The question is which of these 13 films that contain zinc has an ionisation energy of 4.6 eV, within 0.1 eV. The ionisation energy is calculated with PBEsol in VASP 6.6.1, one candidate at a time.

The table lists the band gap for each candidate, as obtained in earlier calculations.

```
candidate         crystal structure                    film  band gap (eV)
ZnSb2O6(001)               P4_2/mnm                  18.7 Å            0.7
ZnSiBiAs(11-20)                 R3m                   8.3 Å            0.2
La2ZnNiO6(11-20)                R-3                  11.0 Å            0.5
Mg2Zn3S5(11-20)                 R3m                   7.7 Å            2.8
ZnO(110)                zinc blende                   9.7 Å            1.1
LiZn2CuP2(110)                    –  8 Å, Cu at the surface            0.6
BaZnF4(010)                  Cmc2_1                   7.3 Å            4.6
Na2ZnSnO4(010)                 C2/m                   6.3 Å            1.3
ZrZnO3(11-20)                   R3c                   5.3 Å            2.9
ZnHgSeS(11-20)                  R3m                   6.0 Å            1.4
ZnBeO2(110)                   I-42d                   7.5 Å            2.7
MnZnSe2(11-20)                 P3m1                   6.1 Å            0.4
ZnAsS(010)                     Pnma                   3.7 Å            1.1
```

Earlier results for films that contain zinc show that those with a larger band gap mostly have a higher ionisation energy. That guides the choice of the next candidate. The first candidate is La2ZnNiO6(11-20), with an ionisation energy of 6.1 eV. The last result lies above the target. Going to a smaller band gap, the choice is ZnSiBiAs(11-20) with 0.2 eV, giving 4.6 eV. That is within the tolerance, so this crystal is the one being looked for.